At which pressure does the volume per atom of TaVS5 (I4mm) reach 28.9 Å³, within 0.1 Å³? I answer this with LDA calculations in SIESTA 5.4.2. Runs are available at 0, 1, 2 and 3 GPa and at no other setting.

At 1 GPa, the first result is 29.5 Å³. The current result is too high. I use the fact that pressure lowers the volume per atom to choose the side, and run 2 GPa. The result is 28.9 Å³. That is within the tolerance, which ends the search.